Among 11 films that contain caesium, we look for one whose ionisation energy comes to 6.115 eV, with a tolerance of 0.090 eV. We compute the ionisation energy candidate by candidate, using r2SCAN in VASP 6.6.1.

Earlier calculations supply the band gap for all candidates, and I list them here.

| candidate | crystal structure | film | band gap (eV) |
|---|---|---|---|
| Cs2SnI6(111) | Fm-3m | 13.3 Å | 0.72 |
| Cs2TeCl6(111) | Fm-3m | 12.0 Å | 2.99 |
| CsI3(001) | Pnma | 5.2 Å | 2.35 |
| Cs2PtI6(111) | Fm-3m | 6.5 Å | 1.24 |
| Cs2PdI6(100) | I4/mmm | 4.6 Å | 1.13 |
| CsCdBr3(10-10) | P6_3/mmc | 19.8 Å | 3.66 |
| Cs2Te3(110) | Cmc2_1 | 20.6 Å | 0.93 |
| CsLuS2(11-20) | R-3m | 5.9 Å | 2.19 |
| Cs3AlF6(110) | Fm-3m | 6.5 Å | 5.74 |
| CsGeBr2Cl(010) | Cm | 8.0 Å | 3.48 |
| CsAgCl2(001) | Cmcm | 5.5 Å | 3.42 |

To choose the next candidate, I rely on earlier results for films that contain caesium: those with a larger band gap mostly have a higher ionisation energy.

The first candidate is Cs2PtI6(111), and its ionisation energy is 5.713 eV.

With the result below the target, we turn to a larger band gap. The candidate CsLuS2(11-20) has a band gap of 2.19 eV and gives 4.001 eV.

For CsLuS2(11-20), the result departs from the target, which the rule of thumb does not predict. Other factors besides the band gap play a role, so we continue. Because the result is too low, we move to a larger band gap and choose Cs3AlF6(110) (5.74 eV). Its result is 6.559 eV.

Since the last value is too high, the next candidate is CsCdBr3(10-10), with a smaller band gap of 3.66 eV. We obtain 6.083 eV.

The result falls within the tolerance, so this is the crystal the search is after.